The question here is which of 15 crystals of space group Amm2 that contain nitrogen has a density of 3.125 g/cm³, within 0.100 g/cm³, where the density is calculated with rVV10 in the unnamed plane-wave code one candidate at a time. We already have the mean atomic mass for all candidates, and it is listed here.

| candidate | mean atomic mass (u) |
|---|---|
| AlB2PN2 | 17.9 |
| B3SbN4 | 26.3 |
| B2AsN | 27.6 |
| InBN2 | 38.4 |
| InB2N3 | 29.7 |
| Al2BN3 | 17.8 |
| AlB2N3 | 15.1 |
| BSbN2 | 40.1 |
| B2PN | 16.7 |
| ScB2N3 | 18.1 |
| InB3N4 | 25.4 |
| B2SbN | 39.3 |
| ScGaBN3 | 27.9 |
| GaB2PN2 | 25.1 |
| AlBPN | 20.7 |

Among crystals of space group Amm2 that contain nitrogen, a higher mean atomic mass has mostly gone together with a higher density in earlier results. We use this to choose the next candidate.

The search begins with AlBPN, at 2.176 g/cm³. Because the result is too low, we choose InB2N3 next, whose mean atomic mass of 29.7 u is higher. Its value is 4.184 g/cm³. The linear estimate from the last two results is a mean atomic mass of about 25.0 u, so we take GaB2PN2, whose mean atomic mass of 25.1 u is nearest among those left. It gives 3.073 g/cm³. With this result the search is complete, as this crystal is the one we set out to find.